### Tuning the ionisation energy of BN (single layer) by biaxial strain in its plane

The question addressed here is at which biaxial strain in its plane the ionisation energy of BN (single layer) comes to 6.643 eV within 0.004 eV. Calculations with HSE06 in Quantum ESPRESSO provide the answer. A relaxation with PBEsol preceded these calculations and supplied the crystal structures. Calculations are available only at the settings 0, +0.8, +1.6 and +2.4 %.

The first run, at 0 %, gives 6.558 eV. The value from the first run, made at the end of the available range, is too low. The search accordingly moves to the settings that remain on one side, beginning with +0.8 %, which gives 6.588 eV. A straight line through the last two runs reaches the target at about +2.27 %. The nearest available setting is +2.4 %, which gives 6.645 eV. The result therefore matches the target of 6.643 eV within the tolerance, and no further runs are needed.